At which strain along [11-20] under uniaxial stress does AlN (wurtzite) have a band gap of 6.59 eV? A deviation of up to 0.01 eV is accepted. The search uses GLLB-SC calculations run in GPAW. The calculations used structures relaxed earlier with PBEsol. No runs can be made at settings other than -1.5, -0.75, 0, +0.75 and +1.5 %.

The search starts at 0 %. The result is 6.45 eV.

This is below the target. A second point is needed to see the trend. It is taken at -1.5 % and gives 6.59 eV.

The target of 6.59 eV is met within the tolerance. The search stops here.